**Dependence of the lattice parameter a of Na2PdC2 (P-3m1) on pressure**

Calculations with r2SCAN in VASP are used to find the pressure at which Na2PdC2 (P-3m1) attains a lattice parameter a of 4.22 Å, to within 0.02 Å. Runs can be carried out at 0, 2.5, 5 and 10 GPa, and at no other setting.

The search begins at 0 GPa, where the result is 4.43 Å. The value obtained so far is too high. Since pressure usually shortens the lattice parameters, the next run uses 5 GPa, which gives 4.21 Å. The result therefore matches the target of 4.22 Å within the tolerance, and no further runs are needed. Between the calculated points, the exact target of 4.22 Å corresponds to roughly 4.77 GPa.